### The shear strain between [010] and [001] at which Ag3Sn (Pmmn) reaches a target mean nearest-neighbour distance

The aim is to find the shear strain between [010] and [001] at which the mean nearest-neighbour distance of Ag3Sn (Pmmn) reaches 2.9670 Å, to within 0.0020 Å. This is determined from calculations with HSE06 in the unnamed plane-wave code. Calculations are available only at 0, +1.5, +3 and +4.5 %.

The first run, at 0 %, gives 2.9725 Å. With the first result too high at an end of the range, only one side of the settings was left to try. Setting +1.5 % came next and yielded 2.9667 Å. The result is within the tolerance, and no further runs are needed.